# Dependence of the volume per atom of SrCaZrTiO6 (P4/n) on strain along [110] under uniaxial stress

At which strain along [110] under uniaxial stress does the volume per atom of SrCaZrTiO6 (P4/n) come to 12.725 Å³, within a tolerance of 0.020 Å³? This is established through calculations with PBE using VASP 6.6.1. Only the settings -2.4, -1.2, 0, +1.2 and +2.4 % are accessible to calculation.

A first calculation is carried out at +1.2 % and returns 12.918 Å³.

The result so far is too high. The relation that stretching a crystal usually gives it more volume determines the side on which the search continues, and the calculation at -1.2 % yields 12.734 Å³. This agrees with the target within the tolerance, so no further calculation is required.